Which pressure gives AlNi (CsCl type) a bulk modulus of 183.5 GPa within 2.0 GPa? Calculations with PBEsol in VASP answer this. Only 0, 2.5, 5 and 7.5 GPa can be used as settings for the runs.

At 0 GPa, the first calculation yields 173.2 GPa.

Too low a value from the first run, made at the outermost setting, leaves one side to search. Running 2.5 GPa next yields 184.1 GPa.

That matches the target of 183.5 GPa within the tolerance, and the search stops here.